To identify which of 11 crystals that contain zirconium has a density of 7.5 g/cm³ within 0.2 g/cm³, we compute the density of individual candidates sequentially with PET-MAD-S 1.6 in UPET.

The following table gives the known mean atomic mass for all candidates.

| candidate | mean atomic mass (u) |
|---|---|
| Zr2Hf3Ti2Si5 (C2) | 79.5 |
| Zr2SnC (P6_3/mmc) | 78.3 |
| ZrHfN (Cmmm) | 94.6 |
| Zr2MoCN2 (P3m1) | 53.1 |
| ZrNbSi2 (Immm) | 60.1 |
| Zr2Hf2SeS7 (Cm) | 70.2 |
| BaZr2SnO6 (P4/mmm) | 53.4 |
| ZrHfMo2C4 (C2/m) | 63.7 |
| Zr3NbC4 (R-3m) | 51.8 |
| ZrSi2Ge2C (P3m1) | 50.8 |
| ZrSi2O6 (C222) | 27.0 |

Earlier results for crystals that contain zirconium show that those with a higher mean atomic mass mostly also have a higher density. This tendency guides the choice of candidates.

We begin with Zr2Hf2SeS7, for which the density comes out as 4.9 g/cm³.

The value lies below the target. The next candidate, ZrHfN, has a higher mean atomic mass of 94.6 u and gives 10.0 g/cm³.

A linear estimate places the target at a mean atomic mass of about 82.6 u. Among the candidates still available, Zr2Hf3Ti2Si5 (79.5 u) lies nearest and returns 7.4 g/cm³.

After three runs, Zr2Hf3Ti2Si5 is found to meet the target, with 7.4 g/cm³.